The aim is a formation energy of −1.0390 eV/atom (within 0.1000 eV/atom) among 9 crystals that contain hafnium. PBEsol calculations in the unnamed code treat one candidate at a time.

Earlier calculations give the mean nearest-neighbour distance of each candidate, as listed below.

| candidate | structure | mean nearest-neighbour distance (Å) |
|---|---|---|
| Hf2TiVN4 | I4/mmm | 2.1690 |
| HfMoSi | Fmmm | 2.6001 |
| ZrHf2WN4 | P3m1 | 2.1941 |
| HfV2WO8 | Cmm2 | 1.9371 |
| Hf2Co | I4/mcm | 2.6573 |
| ZrHfO4 | P2_1/c | 2.0854 |
| Cs4HfGeCl12 | R-3m | 2.6542 |
| SrHfAl2O6 | R32 | 1.9530 |
| ZrHfSn2O8 | Pmm2 | 1.9770 |

Within crystals that contain hafnium, previous results link a larger mean nearest-neighbour distance mostly to a higher formation energy. The next candidate is chosen with this in mind.

First in line is ZrHfO4, with a formation energy of −3.4781 eV/atom. Next is Hf2Co, whose mean nearest-neighbour distance of 2.6573 Å is larger. Its result is −0.3123 eV/atom. The linear estimate for mean nearest-neighbour distance is about 2.5260 Å. Of the remaining candidates, HfMoSi (2.6001 Å) is nearest and returns −0.5447 eV/atom. Since the value is too high, ZrHf2WN4 is tried next, having a smaller mean nearest-neighbour distance of 2.1941 Å. It yields −1.3889 eV/atom. The search concluded without a match. Based on the results obtained and the rule guiding the selection, the desired crystal should have a mean nearest-neighbour distance between 2.1941 Å and 2.6001 Å, yet none of the remaining untried candidates falls within this range. The closest computed value, −1.3889 eV/atom, was found for ZrHf2WN4.